### The volume per atom of FeCo2Si (Heusler) as a function of biaxial strain in the (001) plane: work so far

We want to find the biaxial strain in the (001) plane at which the volume per atom of FeCo2Si (Heusler) comes to 11.023 Å³, to within 0.005 Å³, using MACE-MPA-0 calculations in MACE. Only the settings -1, -0.5, 0, +0.5 and +1 % are available for runs.

Our first calculation was done at 0 %. It gives 11.066 Å³. Our current value was too high. Physics helps here: stretching a crystal usually gives it more volume. That fixes the side of the next setting, -0.5 %, and the run there gave 11.043 Å³.

A linear estimate from the two most recent runs gives about -0.93 %. The nearest available setting is -1 %, which yields 11.026 Å³. The run at -1 %, giving 11.026 Å³, meets the target of 11.023 Å³. It took three runs.